Among 10 crystals of three elements, we look for an elastic constant C33 of 68.49 GPa within 10.00 GPa. Candidates are run one after another, with PET-OMat-S in UPET. We already have the volume per atom of every candidate from earlier calculations. The table shows them.

```json
[
  {"candidate": "GaAuSn (I4mm)", "volume per atom (Å³)": 21.366},
  {"candidate": "TiAl2Co (R3m)", "volume per atom (Å³)": 14.667},
  {"candidate": "Hf2NCl (P-6m2)", "volume per atom (Å³)": 14.872},
  {"candidate": "Hf2VO6 (P-3m1)", "volume per atom (Å³)": 10.370},
  {"candidate": "Hg2TeSe (P3m1)", "volume per atom (Å³)": 33.906},
  {"candidate": "TiInO3 (R3c)", "volume per atom (Å³)": 11.972},
  {"candidate": "Pt3Ru3W2 (P-6m2)", "volume per atom (Å³)": 14.842},
  {"candidate": "YSc2N3 (I4/mmm)", "volume per atom (Å³)": 12.691},
  {"candidate": "CdHgS2 (P3m1)", "volume per atom (Å³)": 26.592},
  {"candidate": "Al2GaP3 (I-4m2)", "volume per atom (Å³)": 20.879}
]
```

Among crystals of three elements, volume per atom and elastic constant C33 mostly move in opposite directions: a larger volume per atom tends to mean a lower elastic constant C33. This guides our choice.

The search begins with Pt3Ru3W2. The result is 555.60 GPa.

The value is above the target. We move to a larger volume per atom and try Hg2TeSe (33.906 Å³), which gives 62.91 GPa.

This crystal is the one we were looking for.